The question was which of 15 crystals that contain aluminium has a minimum direct gap of 2.74 eV, within 0.08 eV. We calculated the minimum direct gap for one candidate at a time with PBEsol in GPAW 26.7.0. The crystal structures had been relaxed with LDA before these calculations. Each candidate's mean atomic mass was available before the search:

```
candidate           mean atomic mass (u)
AlGa2In3N6 (P31m)                     50
AlIn3B2N6 (P31m)                      40
AlGa2InAs4 (Cm)                       73
Al3B5N8 (Cm)                          15
YAlGa2N4 (Pm)                         39
Sc2AlIn3N6 (P31m)                     45
Sc2AlN3 (C2/m)                        26
Al2AsP (P3m1)                         40
InAlN2 (R3m)                          42
GaAlAs2 (P3m1)                        62
ScAlN2 (R-3m)                         25
AlIn5N6 (P31m)                        57
Li5AlTeN2 (P4/mmm)                    24
Al3Ga3As5P (P3m1)                     58
AlIn2As2P (Cm)                        73
```

We used a trend from earlier results for crystals that contain aluminium: those with a higher mean atomic mass mostly have a smaller minimum direct gap. The first candidate was Sc2AlIn3N6, and its minimum direct gap came out as 1.55 eV. Too low. The next candidate, Al3B5N8, had a lower mean atomic mass of 15 u and came out at 2.73 eV. It was within the tolerance, so this crystal was the one sought and the search stopped.